The lattice parameter a of HfGe2Sn (R3m) depends on the share of Ge replaced by As. We look for the share of Ge replaced by As at which it equals 4.3358 Å, within 0.0009 Å. All runs use PBE in the unnamed code. The calculations are limited to the settings 0, 7.14, 12.5 and 25 %.

The first run is at 25 %. It gives 4.3270 Å.

A first result below the target at the outermost setting leaves only one direction open. The search therefore turns to 12.5 % and finds 4.3358 Å. That is close enough to 4.3358 Å. No further run is needed.